## Selecting from crystals that contain carbon by elastic constant C12

The target is an elastic constant C12 of 135.0 GPa within 4.0 GPa. Candidates are 11 crystals that contain carbon, calculated successively with PET-OMat-S in UPET. Each candidate's formation energy, taken from earlier calculations, is listed in the table.

| candidate | formation energy (eV/atom) |
|---|---|
| Hf2NbCN2 (P3m1) | −1.374 |
| Ti4VC5 (R-3m) | −0.799 |
| ZrHf2CN2 (I4mm) | −1.581 |
| V3WSi2C2 (P3m1) | −0.433 |
| ZrHfCN (P3m1) | −1.271 |
| Ta2CrCN2 (P-6m2) | −0.612 |
| Cr6AlSiC4 (P-6m2) | −0.124 |
| Si4GeSn3C8 (R3m) | 0.332 |
| VBC (P-6m2) | −0.170 |
| Si4GeSn2C5 (P3m1) | 0.354 |
| NbSi4C5 (P3m1) | −0.085 |

Among crystals that contain carbon, a higher formation energy has mostly gone with a lower elastic constant C12 in earlier results, and this guides the search. For NbSi4C5, the first candidate, the elastic constant C12 is 90.3 GPa. To raise the result, the next candidate has a lower formation energy: Ti4VC5 at −0.799 eV/atom, yielding 137.2 GPa. This crystal is the one sought, and the search ends.